We look among 13 crystals of space group Pm that contain phosphorus for one with a bulk modulus of 67 GPa, within 1 GPa. The bulk modulus is calculated for one candidate at a time, with PBEsol in VASP. For each candidate, the formation energy is known from earlier calculations. The values are as follows.

```json
[
  {"candidate": "AlGa3P2N2", "formation energy (eV/atom)": -0.4532},
  {"candidate": "Al3GaSb3P", "formation energy (eV/atom)": -0.1661},
  {"candidate": "Al4Ga2Sb3P3", "formation energy (eV/atom)": -0.2301},
  {"candidate": "Al4AsP3", "formation energy (eV/atom)": -0.5358},
  {"candidate": "Ga6Sb3AsP2", "formation energy (eV/atom)": -0.1870},
  {"candidate": "Ga6Sb3As2P", "formation energy (eV/atom)": -0.1889},
  {"candidate": "Ga4AsP3", "formation energy (eV/atom)": -0.3666},
  {"candidate": "Al2In2SbP3", "formation energy (eV/atom)": -0.2183},
  {"candidate": "Ga4SbAs2P", "formation energy (eV/atom)": -0.2441},
  {"candidate": "Ag6AsPSe8", "formation energy (eV/atom)": -0.0491},
  {"candidate": "Al3SbAs3P", "formation energy (eV/atom)": -0.2015},
  {"candidate": "Al2In2AsP3", "formation energy (eV/atom)": -0.3384},
  {"candidate": "GaIn3Sb3P", "formation energy (eV/atom)": -0.0675}
]
```

The choice follows a trend from earlier results for crystals of space group Pm that contain phosphorus: where the formation energy is higher, the bulk modulus is mostly lower.

1. We start with Al3SbAs3P. It gives 52 GPa.
2. Since this is too low, a crystal with a lower formation energy is taken next: Al2In2AsP3, with a formation energy of −0.3384 eV/atom, which gives 72 GPa.
3. This is too high, so a crystal with a higher formation energy is next: Ga4SbAs2P, with −0.2441 eV/atom. It gives 67 GPa.

This crystal is the one sought, and the search stops.